Which of 10 films with (001) faces has an electron affinity of 1.8 eV, within 0.1 eV? The electron affinity is calculated with HSE06 in VASP, one candidate at a time. All calculations use structures previously relaxed with PBE.

From earlier calculations, the candidates have the following band gaps:

| candidate | crystal structure | film | band gap (eV) |
|---|---|---|---|
| AgCl(001) | rock salt | 11.2 Å | 2.63 |
| GeO2(001) | P4_12_12 | 9.1 Å | 3.75 |
| Si(001) | C2/m | 4.7 Å, H-capped | 2.67 |
| ScN(001) | – | 11 Å, Sc at the surface | 1.02 |
| ZnWO4(001) | P2/c | 10.0 Å | 4.70 |
| PbS(001) | rock salt | 18.0 Å | 1.69 |
| PtSnSe(001) | P2_13 | 12.7 Å | 0.88 |
| Li2HIO(001) | Pnma | 13.2 Å | 4.77 |
| CsGaS2(001) | C2/c | 5.5 Å | 3.80 |
| CsCl(001) | rock salt | 10.6 Å | 5.75 |

Within films with (001) faces, earlier results indicate that the electron affinity is mostly smaller where the band gap is larger. This guides which candidate comes next.

The first run, on ZnWO4(001), yields 4.2 eV. Above the target. Next is CsCl(001), whose band gap is larger at 5.75 eV, giving 1.0 eV. This is too low, so the next candidate has a smaller band gap: Li2HIO(001), at 4.77 eV. It gives 1.8 eV. This crystal fits the target, and no further candidates are needed.